The question is which of 16 crystals that contain silicon has a density of 10.22 g/cm³, within 0.30 g/cm³. We calculate the density with PBEsol+D3(BJ) in VASP 6.6.1, one candidate at a time. Here's the mean atomic mass of each candidate, known before we start.

| candidate | structure | mean atomic mass (u) |
|---|---|---|
| WSi2 | I4/mmm | 80.0 |
| NiSi | P2_13 | 43.4 |
| TaSi2 | P6_422 | 79.0 |
| SiO | CsCl type | 22.0 |
| SrAuSi3 | I4mm | 73.8 |
| SiC | zinc blende | 20.0 |
| Ni2Si | P6_3/mmc | 48.5 |
| SiC | P6_3mc | 20.0 |
| Si3N4 | P-43m | 20.0 |
| SiTe | P6/mmm | 77.8 |
| TaSi2 | P6_222 | 79.0 |
| SiC | wurtzite | 20.0 |
| HfIn4SiO6 | C2 | 63.5 |
| CaAuSi | P-6m2 | 88.4 |
| Mn3Si | Fm-3m | 48.2 |
| WSi2 | P6_222 | 80.0 |

We can lean on what is known for crystals that contain silicon. There, those with a higher mean atomic mass have mostly shown a higher density, and this guides the choice.

1. So we try NiSi first, and the density is 6.67 g/cm³.
2. The result is below the target, so we pick a crystal with a higher mean atomic mass, namely WSi2 (I4/mmm) at 80.0 u, and get 10.21 g/cm³.

That meets the target: WSi2 (I4/mmm) gives 10.21 g/cm³, after two runs in total.